We look for the pressure that gives MgB2 (P6/mmm) a mean nearest-neighbour distance of 1.940 Å, to within 0.003 Å, using PBEsol in the unnamed code. The only settings we can calculate are 0, 5, 10 and 20 GPa.

At 0 GPa the calculation returns 2.008 Å. We know that pressure usually brings the atoms closer together. With the value too high, the next setting is 10 GPa, and it returns 1.971 Å. A straight line through the last two runs reaches the target at about 18.4 GPa. The nearest available setting is 20 GPa, and it gives 1.941 Å. This meets the target of 1.940 Å, so no further runs are needed.